What number of layers puts the ionisation energy of MoTe2 (P6_3/mmc) at 5.215 eV? Within 0.010 eV is good enough. We try settings one by one with PBE0@PBE in GPAW. We didn't relax the structures in this step. They'd been relaxed with rev-vdW-DF2 before. We can't pick any setting we like. We can run at 1, 2, 3 and 4 layers, and only there.

First run: 1 layer. Result: 5.362 eV. Too high at the extreme setting. So we can drop that end and look only the other way. 3 layers is next. The result is 5.210 eV. Close enough to 5.215 eV. We can stop.